# Biaxial strain in the (0001) plane and the mean nearest-neighbour distance of Ni3Pt (R-3m)

At which biaxial strain in the (0001) plane does the mean nearest-neighbour distance of Ni3Pt (R-3m) reach 2.5104 Å, within 0.0006 Å? We answer this with MEAM calculations in LAMMPS. The calculations can be run at -2.25, -1.5, -0.75 and 0 % and at no other settings.

The first run, at 0 %, gives 2.5233 Å. The value so far is too high. Since stretching a crystal usually moves its atoms apart, the next setting is −1.5 %, which gives 2.5149 Å. A linear estimate from the last two points puts the target near −2.30 %. We run at −2.25 %, the closest setting, and get 2.5106 Å. This meets the target of 2.5104 Å within tolerance, and the search ends after three runs in total.

All runs from this page are collected below in the order they were carried out.

| strain (%) | mean nearest-neighbour distance (Å) |
|---|---|
| 0 | 2.5233 |
| −1.5 | 2.5149 |
| −2.25 | 2.5106 |